## Dependence of the lattice parameter a of Sr2VSnS6 (P-3m1) on pressure

The task is to locate the pressure for which the lattice parameter a of Sr2VSnS6 (P-3m1) equals 6.49 Å, with a tolerance of 0.01 Å. All runs use PBEsol in GPAW 26.7.0. Runs can be carried out at 0, 1.5, 3, 4.5 and 6 GPa, and at no other settings.

A first calculation is made at 6 GPa and gives 6.38 Å. It is known that pressure usually shortens the lattice parameters. With the current value too low, the search therefore continues at 4.5 GPa, where the result is 6.42 Å. Drawing a straight line through the two most recent results puts the target near 1.9 GPa. The closest setting that can be used, 1.5 GPa, yields 6.51 Å. The target lies between the results at 1.5 GPa and 4.5 GPa, so the next run is made at 3 GPa, between the two. It gives 6.46 Å. The target 6.49 Å falls between the results for 1.5 GPa and 3 GPa, which are adjacent settings. Both miss the tolerance. Closest: 1.5 GPa, at 6.51 Å. A straight line between the two results crosses the target near 2.1 GPa.